## A search among crystals that contain magnesium for a given effective electron mass

This search goes through 11 crystals that contain magnesium to find one with an effective electron mass of 0.729 mₑ within 0.020 mₑ. The calculations use optB88-vdW in SIESTA, one crystal at a time.

Earlier calculations provide the band gap for every candidate, as summarised below.

| candidate | band gap (eV) |
|---|---|
| MgSiO3 (C2/c) | 4.58 |
| Mg2Cd2TeS3 (P3m1) | 0.34 |
| Mg2ScCuS4 (I-42m) | 2.07 |
| MgZn2CdO4 (Pm) | 0.91 |
| CaMgInAgSe4 (I-4) | 1.19 |
| Mg2Cd3O5 (Imm2) | 0.57 |
| Mg2RuH6 (Fm-3m) | 3.11 |
| Mg2InAgSe4 (I-42m) | 1.13 |
| Mg7Se3S4 (R3m) | 2.77 |
| Mg3Si2GeP3N3 (P31m) | 1.58 |
| CaMgBiF (P4/nmm) | 0.83 |

In earlier results for crystals that contain magnesium, crystals with a larger band gap were mostly found to have a larger effective electron mass. This is taken into account when selecting the next candidate. The search begins with CaMgBiF. Its calculated effective electron mass is 0.683 mₑ. The result lies below the target. We therefore move to a larger band gap and calculate MgZn2CdO4 (0.91 eV), which yields 0.182 mₑ. The step to MgZn2CdO4 increased the distance to the target. Clearly the band gap does not account for everything, so we continue. To bring the value up, we go to a larger band gap. The candidate Mg2RuH6, at 3.11 eV, gives 0.739 mₑ. Since this is within the tolerance of the target, no further crystals need to be examined.